**Matching a target maximum zone-centre phonon frequency without LO shift within crystals of two elements**

I search 9 crystals of two elements for a maximum zone-centre phonon frequency without LO shift of 408 cm⁻¹, within 20 cm⁻¹, calculating each candidate in turn with PET-OMAD-S in UPET. The candidates and their known mean atomic mass are as follows.

| candidate | structure | mean atomic mass (u) |
|---|---|---|
| CsBr | rock salt | 106.41 |
| Ta8Au | I4/mmm | 182.73 |
| Si7Ge3 | R3m | 41.45 |
| Al3Rh | Cu3Au type | 45.96 |
| PdSb | NiAs type | 114.09 |
| ReMo | CsCl type | 141.08 |
| AlGa | R-3m | 48.35 |
| NbN | wurtzite | 53.46 |
| ZrV2 | cubic Laves | 64.37 |

In earlier results for crystals of two elements, the maximum zone-centre phonon frequency without LO shift mostly went down when the mean atomic mass went up. This guides the search. First I calculate NbN and get 575 cm⁻¹. That is too high, so I take a crystal with a higher mean atomic mass next: CsBr, whose mean atomic mass is 106.41 u. It gives 71 cm⁻¹. Linear estimate from the last two runs: a mean atomic mass of about 71.00 u. Of those left, ZrV2 (64.37 u) is nearest and gives 278 cm⁻¹. No untried candidate has a mean atomic mass in the window from 53.46 u to 64.37 u, which is where the results and the search rule point. I therefore end the search after three runs. The nearest value came from ZrV2: 278 cm⁻¹.